Among 9 crystals of space group I-4m2, I wanted to find one with an elastic constant C12 of 46.7 GPa, allowing 1.0 GPa. Rather than calculating all of them, I computed the elastic constant C12 with PET-OMat-S in UPET 0.3.1 for one candidate after another.

Earlier calculations provide the volume per atom of every candidate, and I collect them here.

```
candidate  volume per atom (Å³)
Al3P2N                     16.8
HfTiCoSi2                  15.1
Ge2SnPb2C                  27.3
Al2BAsP2                   18.3
Al2GaN3                    11.0
SrZnCuGe2                  19.7
GaB2PN2                     9.7
BaNiCuAs2                  20.7
SiGe9                      23.5
```

Earlier results for crystals of space group I-4m2 show that those with a larger volume per atom mostly have a lower elastic constant C12. I use this to guide the choice of the next candidate.

I began with Al2BAsP2, for which the elastic constant C12 comes out as 36.3 GPa. Too low. The next choice is therefore Al3P2N, with a smaller volume per atom of 16.8 Å³. Its result is 47.1 GPa. The search is over: this is the crystal that meets the target of 46.7 GPa.